The question addressed here is at which pressure the density of In2CdSe4 (I-42m) reaches 5.4 g/cm³, within 0.1 g/cm³. It is answered by PET-OMat-S calculations in UPET. The set of settings at which runs are possible is limited to 0, 1.5, 3 and 4.5 GPa.

The first run, at 3 GPa, gives 5.7 g/cm³. The current value is too high. It is known that pressure raises the density. The search therefore moves to 0 GPa, which yields 5.2 g/cm³.

A linear estimate from the last two runs gives about 1.2 GPa. Since 1.5 GPa is the nearest available setting, it is used next, yielding 5.4 g/cm³. With this result inside the tolerance, the search ends.